# A screen of scandium vacancies by defect formation energy

Which of 8 scandium vacancies has a defect formation energy of 13.335 eV, within 0.070 eV? The defect formation energy is calculated for one candidate at a time, with LDA in VASP 6.6.1. The maximum shift of a host atom of each candidate is known from earlier calculations and is listed below.

| candidate | crystal structure | defect | max. shift of a host atom (Å) |
|---|---|---|---|
| ScAlN2 | R-3m | Sc vacancy, +2% biaxial strain in the (0001) plane, cell of 31 atoms | 0.1 |
| ScAlO3 | R-3 | Sc vacancy, cell of 39 atoms | 0.2 |
| YSc5N6 | P-3m1 | Sc vacancy (site 3 of 3), cell of 35 atoms | 0.2 |
| Sc7AlN8 | Cmmm | Sc vacancy (site 2 of 3), cell of 31 atoms | 0.2 |
| YSc2AlN4 | R3m | Sc vacancy (site 2 of 2), cell of 31 atoms | 0.1 |
| ScZr2C3 | I4/mmm | Sc vacancy, cell of 29 atoms | 0.1 |
| ScN | rock salt | Sc vacancy, cell of 31 atoms | 0.1 |
| ScAlInN3 | P3m1 | Sc vacancy, cell of 23 atoms | 0.1 |

The choice here is guided by earlier results for scandium vacancies: a larger maximum shift of a host atom mostly comes with a higher defect formation energy.

The search begins with the Sc vacancy in YSc2AlN4. Its defect formation energy is 10.333 eV. To bring the value up, the search moves to a larger maximum shift of a host atom. With 0.2 Å, the Sc vacancy in ScAlO3 is chosen, and it gives 13.377 eV. After two runs, the answer is the Sc vacancy in ScAlO3, whose value of 13.377 eV agrees with the target of 13.335 eV.